## Finding the pressure at which CaZr2PbO6 (Amm2) reaches a target band gap

The aim of this numerical experiment is to find the pressure at which the band gap of CaZr2PbO6 (Amm2) reaches 2.89 eV, within 0.02 eV, using PBEsol calculations in Quantum ESPRESSO 7.5. Within the present set of calculations, the setting can take only the values 0, 4, 8 and 16 GPa, and values in between are not accessible.

Starting at 0 GPa, we obtain 3.21 eV. With the first run placed at the outermost setting and its result above the target, every remaining candidate lies on one side. The next step is 8 GPa, and it gives 3.03 eV. From a straight line through the last two points, the target should lie at about 14.2 GPa. The closest setting that can be used is 16 GPa, which yields 2.90 eV. The target of 2.89 eV is thus met within the tolerance, which concludes the search.